The strain along [0001] under uniaxial stress at which the mean nearest-neighbour distance of Ta2Co9Mo (R-3m) reaches 2.4544 Å, within 0.0004 Å, is determined from PBEsol calculations performed with VASP. Runs could be performed at -1.6, -0.8, 0, +0.8 and +1.6 % only.

An initial run at 0 % yields 2.4525 Å. The value obtained so far was too low. Since stretching a crystal usually moves its atoms apart, the search was moved to +1.6 %, where 2.4555 Å was obtained. Linear estimation based on the last two runs gives a setting of about +1.01 %. The run at +0.8 %, the closest available, results in 2.4546 Å. The tolerance is therefore satisfied, and the search was completed after three runs.